The density of C (diamond) is to reach 3.574 g/cm³, within 0.004 g/cm³, by choice of the biaxial strain in the (001) plane. Runs use SCC-DFTB in DFTB+ 25.1. Calculations can be run at -0.5, 0, +0.5 and +1 % only.

At 0 % the result is 3.543 g/cm³.

The current value is too low. It is known that stretching a crystal usually lowers its density. The next setting is therefore -0.5 %, giving 3.572 g/cm³.

That is close enough to the target, so the search stops here.